The goal is a maximum zone-centre phonon frequency without LO shift of 426 cm⁻¹, within 20 cm⁻¹. The candidates are 12 crystals of space group I4/mmm. We calculate them one after the other with MACE-MPA-0, using MACE 0.3.16. Here is the mean nearest-neighbour distance for each candidate, taken from earlier calculations.

| candidate | mean nearest-neighbour distance (Å) |
|---|---|
| YRh2Si2 | 2.551 |
| Pt2Mo | 2.738 |
| Ti2Pb3O7 | 2.153 |
| Ga2InC2 | 2.226 |
| Li2Ta2PbO7 | 2.063 |
| NbMo4 | 2.659 |
| Sr3Al2O6 | 2.052 |
| SrSi2 | 2.490 |
| SrGa2Pd2 | 2.719 |
| Zr2Pb3O7 | 2.220 |
| Lu2MgO4 | 1.994 |
| Hf2Pb3O7 | 2.204 |

Earlier results for crystals of space group I4/mmm show a pattern. Those with a larger mean nearest-neighbour distance mostly have a lower maximum zone-centre phonon frequency without LO shift. This guides our choice.

First we calculate SrGa2Pd2. Its maximum zone-centre phonon frequency without LO shift is 172 cm⁻¹. The result is too low, so we go to a smaller mean nearest-neighbour distance. The next candidate is SrSi2 (mean nearest-neighbour distance 2.490 Å). We get 492 cm⁻¹. We draw a straight line through the last two results. It points to a mean nearest-neighbour distance of about 2.537 Å. The closest remaining crystal is YRh2Si2 (2.551 Å). Its result is 416 cm⁻¹. This matches the target of 426 cm⁻¹. The search ends here.